**Searching crystals of space group P3m1 for a crystal with the minimum direct gap I need**

The aim is to find, among 15 crystals of space group P3m1, a crystal whose minimum direct gap is 4.3 eV to within 0.1 eV. Each candidate is calculated in turn with PBEsol using VASP. The table below lists the mean nearest-neighbour distance for each candidate, taken from earlier calculations.

```
candidate    mean nearest-neighbour distance (Å)
BeCd2Te2Se                                 2.572
MgBeCd2Te4                                 2.664
Hg2Pb4SeS5                                 2.699
Mg4Cd4Te7Se                                2.736
Al3BN4                                     1.761
LuZnAgP2                                   2.525
Mg2ZnCdS4                                  2.408
ZnCd7S8                                    2.486
Sc3BN4                                     1.888
ScAgS2                                     2.477
Zn5HgTe4Se2                                2.555
ZnSnSeS                                    2.485
Zn2BeS3                                    2.205
MgZn5Te3S3                                 2.454
ScAl3In2N6                                 1.972
```

Since earlier results for crystals of space group P3m1 show that a larger mean nearest-neighbour distance mostly comes with a smaller minimum direct gap, that relation is used to decide which candidate to try. The first candidate is ScAgS2, and its minimum direct gap comes out at 1.9 eV. As the result lies below the target, the search continues with Sc3BN4, where the mean nearest-neighbour distance is smaller at 1.888 Å, and obtains 2.4 eV. The result is too low, so a crystal whose mean nearest-neighbour distance is smaller comes next. That is Al3BN4 (1.761 Å), which gives 4.3 eV. Since this meets the target value 4.3 eV, the search is finished.